**Finding the pressure that gives CaTe (rock salt) a chosen volume per atom**

The question is this. At which pressure does the volume per atom of CaTe (rock salt) reach 29.60 Å³, within 0.05 Å³? We answer it with calculations using LDA in CP2K 2026.2. Only a fixed set of settings can be run: 0, 0.5, 1 and 1.5 GPa.

We start at 0 GPa. The result is 30.22 Å³. Here the result is too high. Since pressure lowers the volume per atom, we can tell where to look rather than guess. The next run uses 1 GPa, and it yields 29.58 Å³. We are now within the tolerance, and the search is complete.